Target: a density of states near the Fermi level of 0.72 states/eV per atom for TiCoSi (P-62m), within 0.01 states/eV per atom. Setting varied: strain along [1-100] under uniaxial stress. Method: PBEsol in VASP 6.6.1. Values are available at -2, -1, 0, +1 and +2 %. Other settings have no entries.

The search begins at +1 %, with a result of 0.76 states/eV per atom. This is above the target, and the direction is not yet known. The next run is at 0 % and gives 0.73 states/eV per atom. That is within the tolerance. In total the search took two runs.